Task: find the pressure at which Sc3GaO6 (R3) has a lattice parameter a of 5.240 Å (tolerance 0.007 Å). Method: CHGNet 0.3.0, in the chgnet package. Runs can be made only at 0, 5, 10 and 20 GPa.

First result, at 0 GPa, is 5.319 Å. The value so far is too high. Since pressure usually shortens the lattice parameters, the next setting is 5 GPa, on the side this indicates. It gives 5.275 Å. The linear estimate is about 9.0 GPa, and the nearest setting available is 10 GPa. It gives 5.239 Å. 5.239 Å at 10 GPa is within the tolerance. Search finished after three runs.